For AlGaIn2Se6 (R3), the density depends on the strain along [0001] under uniaxial stress. The aim is a density of 5.60 g/cm³, within 0.01 g/cm³. We calculate it with r2SCAN in the unnamed plane-wave code. Calculations are available only at the following settings: 0, +1, +2 and +3 %.

The first setting is 0 %. It gives 5.69 g/cm³. The current value is too high. We recall that stretching a crystal usually lowers its density. This points to +2 % as the next setting, and the calculation gives 5.63 g/cm³. Drawing a straight line through the last two points, we expect the target near +3.0 %. The run at +3 %, the nearest setting, gives 5.60 g/cm³. This lies within the tolerance of the target, so the search ends.